### Finding the strain along [0001] under uniaxial stress that gives ZrSnPb2O6 (R3m) the density we want

Here is how I looked for the strain along [0001] under uniaxial stress that brings the density of ZrSnPb2O6 (R3m) to 8.210 g/cm³, within 0.005 g/cm³. All runs used PBE in VASP 6.6.1. The setup allows runs at -2.25, -1.5, -0.75 and 0 %, but not at any other setting.

The run at 0 % came first, with 8.146 g/cm³.

With the current value too low, and given that stretching a crystal usually lowers its density, the sensible next step was −1.5 %. It produced 8.213 g/cm³.

With that, the target of 8.210 g/cm³ is met within the tolerance, and the search is done.

Interpolating between the runs, exactly 8.210 g/cm³ would be reached at about −1.433 %.